Solution: tuning the density of ZrHf2SnS8 (P2/m) through the biaxial strain in the (001) plane

The task is to find the biaxial strain in the (001) plane that brings the density of ZrHf2SnS8 (P2/m) to 4.952 g/cm³ within 0.010 g/cm³. I use MACE-MPA-0+D3(BJ) in MACE 0.3.16 for each run. Runs are only possible at 0, +1.2, +2.4 and +3.6 %.

The first run, at 0 %, gives 5.178 g/cm³. With the value too high, I use the fact that stretching a crystal usually lowers its density and pick +1.2 % next. This gives 5.098 g/cm³. The straight line through the last two runs crosses the target at about +3.4 %. I therefore calculate at +3.6 %, the nearest setting, which yields 4.951 g/cm³. The result lies within the tolerance, and I end the search.